The band gap we want: a search through crystals of space group I-4m2

I search 13 crystals of space group I-4m2 for a band gap of 1.3 eV, within 0.1 eV. Each candidate gets its own LDA calculation in VASP 6.6.1.

From earlier calculations, the candidates have the following values of mean nearest-neighbour distance.

| candidate | mean nearest-neighbour distance (Å) |
|---|---|
| HfTiO4 | 1.963 |
| Hg3SeS2 | 2.548 |
| Si2Ge | 2.370 |
| GeSn3C2 | 2.242 |
| Hg5TeSe4 | 2.656 |
| HfSi2GeO8 | 1.690 |
| LiAgAu2 | 2.769 |
| ScTaO4 | 1.980 |
| WMoC | 2.063 |
| Zn5TeS4 | 2.339 |
| TiSnO4 | 1.970 |
| Si4GeC5 | 1.890 |
| In2BBi2P | 2.491 |

The choice follows a trend from earlier results for crystals of space group I-4m2: a larger mean nearest-neighbour distance mostly comes with a smaller band gap. In2BBi2P goes first, at 0.0 eV. The result falls short, so a crystal with a smaller mean nearest-neighbour distance comes next. For WMoC (2.063 Å) I get 0.0 eV. The value is too low. Next is HfSi2GeO8, with a smaller mean nearest-neighbour distance of 1.690 Å, and it gives 1.8 eV. The linear estimate from the last two results points to a mean nearest-neighbour distance of about 1.794 Å. Si4GeC5 is nearest among those left, with 1.890 Å, and comes out at 1.3 eV. This lies within the tolerance, so the search ends with this crystal after four runs.